Using FLEUR MaX-R8.1 with PBE, we go through 9 crystals of space group P-43m, one at a time, to find a band gap of 1.362 eV within 0.050 eV. Structural relaxation was done in a separate step with PBEsol, ahead of these calculations.

Below, each candidate is listed with its mean atomic mass, which we already know.

```
candidate  mean atomic mass (u)
Ga4SbP3                   61.70
Zn3CdS4                   54.60
In4Sb3As                 112.44
Al4Sb3As                  68.52
Cu4BrN                    58.02
Cd4Te3S                  108.06
Si3C5                     18.04
Mo3SiC4                   45.50
Ga4Sb3As                  89.89
```

We let earlier results for crystals of space group P-43m guide the choice. In those, the ones with a higher mean atomic mass mostly have a smaller band gap. For Ga4Sb3As, the first candidate, we obtain 0.000 eV. That is too low, so the next candidate should have a lower mean atomic mass: Si3C5, with 18.04 u. It gives 1.347 eV. That meets the target of 1.362 eV, and this crystal is the one we were after.